Screening films with (11-20) faces by electron affinity

Here the question is which of 10 films with (11-20) faces reaches an electron affinity of 7.6 eV, within 0.1 eV. We answer it by calculating one candidate after another with HSE06@PBE in GPAW. The structures we use had previously been relaxed with a different method, PBE.

The table below collects the band gap of every candidate, taken from earlier calculations.

| candidate | crystal structure | film | band gap (eV) |
|---|---|---|---|
| Pb2SeS(11-20) | R-3m | 8.6 Å | 1.85 |
| Al3B3SbN5(11-20) | – | 9 Å, Sb at the surface | 1.90 |
| AlN(11-20) | wurtzite | 7.8 Å | 3.95 |
| ZnCdSe2(11-20) | R3m | 4.2 Å | 2.95 |
| MgBeO2(11-20) | P3m1 | 7.6 Å | 5.00 |
| LiGaAsI(11-20) | R3m | 8.3 Å | 2.04 |
| MgCdSe2(11-20) | P3m1 | 8.6 Å | 2.85 |
| BaCO3(11-20) | R3m | 5.4 Å | 5.62 |
| NaS(11-20) | P6_3/mmc | 9.0 Å | 2.43 |
| LiBiO3(11-20) | R-3c | 10.9 Å | 1.09 |

Earlier results indicate that, within films with (11-20) faces, the electron affinity is mostly smaller where the band gap is larger. This trend guides the selection. The first candidate is LiGaAsI(11-20), and its electron affinity is 3.5 eV. Since the value is too low, the search moves to LiBiO3(11-20), whose band gap is smaller at 1.09 eV. Its result is 7.6 eV. This crystal is the one the search looks for, so the search ends.